**Finding the biaxial strain in the (10-10) plane that gives SiC (P3m1) a target density**

Here we search for the biaxial strain in the (10-10) plane that brings the density of SiC (P3m1) to 3.25 g/cm³ within 0.01 g/cm³, using r2SCAN in VASP 6.6.1. Only -0.5, 0, +0.5 and +1 % can be chosen as settings for a run.

Our first calculation is at 0 %. It gives 3.22 g/cm³. The current value is too low, and since stretching a crystal usually lowers its density, we choose -0.5 % for the next run. It yields 3.25 g/cm³. With this, we are within the tolerance of the target, and no further runs are needed.